## Searching crystals of space group P-4m2 for a wanted maximum zone-centre phonon frequency without LO shift

The task: among 10 crystals of space group P-4m2, find one whose maximum zone-centre phonon frequency without LO shift is 678 cm⁻¹, within 20 cm⁻¹. We run SevenNet-l3i5 in SevenNet for one crystal at a time.

We already know the volume per atom of each candidate from earlier calculations:

```
candidate      volume per atom (Å³)
Gd2MnFeSi2                    18.29
NbAlO4                        10.21
In4Sb3As                      34.78
Li4Ti2SiSnO10                 11.44
BiSbO4                        12.92
MgCdTe2                       35.41
Mg3Ni8Pd                      12.99
Ge3Pb                         28.33
GaInP2                        23.54
Al3AgAs2Se2                   24.58
```

Earlier results for crystals of space group P-4m2 show that those with a larger volume per atom mostly have a lower maximum zone-centre phonon frequency without LO shift. We use this to guide the choice.

We begin with In4Sb3As and get 190 cm⁻¹. The result is too low. We move to a smaller volume per atom and take Mg3Ni8Pd (12.99 Å³). It gives 346 cm⁻¹. We are below the target. So we look for a smaller volume per atom. NbAlO4, at 10.21 Å³, gives 671 cm⁻¹. The calculation for NbAlO4 gives 671 cm⁻¹, which meets the target. The search took three runs.